Candidates: 11 crystals that contain cadmium. The longitudinal speed of sound of each is calculated in turn with MACE-MPA-0 in MACE until one reaches 6.03 km/s within 0.10 km/s.

Mean nearest-neighbour distance for each candidate, from earlier calculations:

| candidate | structure | mean nearest-neighbour distance (Å) |
|---|---|---|
| MgCdO2 | Pmmn | 2.1667 |
| CdSe | zinc blende | 2.6998 |
| TiCdSeO2 | P4/mmm | 2.2374 |
| CdHg2Se2S | Imm2 | 2.6353 |
| MgAl4CdO8 | F-43m | 1.9559 |
| Ba2CdHgO4 | Pmn2_1 | 2.3737 |
| MgCdS2O8 | Amm2 | 1.5906 |
| Mn3CdSe4 | P3m1 | 2.5959 |
| CdHgTeS | P-4m2 | 2.6854 |
| V2MnCdO7 | C2 | 1.8257 |
| ZnCdSn4O10 | Amm2 | 2.0509 |

Guide for crystals that contain cadmium: a larger mean nearest-neighbour distance mostly means a lower longitudinal speed of sound, according to earlier results.

The search starts with CdHg2Se2S, which gives 2.98 km/s. To raise the value, a crystal with a smaller mean nearest-neighbour distance is taken: MgAl4CdO8, at 1.9559 Å. Its result is 7.99 km/s. From a straight line through the two latest results, the target corresponds to a mean nearest-neighbour distance of about 2.2217 Å. The next candidate is TiCdSeO2, at 2.2374 Å, with a result of 5.37 km/s. By a linear estimate from the last two results, the target lies at a mean nearest-neighbour distance near 2.1665 Å. MgCdO2, at 2.1667 Å, is the closest remaining candidate and gives 6.00 km/s. This is the crystal sought, and the search ends.